## Reaching a target mean nearest-neighbour distance in ZrTi7N4 (Cm) by adjusting the biaxial strain in the (001) plane

Which biaxial strain in the (001) plane gives ZrTi7N4 (Cm) a mean nearest-neighbour distance of 2.0962 Å, within 0.0020 Å? Calculations with PET-OMat-S, carried out in UPET, settle this. Runs can be carried out at -2, -1, 0, +1 and +2 %, and at no other setting.

The search begins at 0 %, which yields 2.0922 Å. The value so far is too low. It is known that stretching a crystal usually moves its atoms apart. The next run therefore uses +2 %, which gives 2.1048 Å. A linear estimate from the last two results points to about +0.6 %. The closest setting that can be used is +1 %. It yields 2.0968 Å. The target of 2.0962 Å is thus met within the tolerance. The search ends after three runs.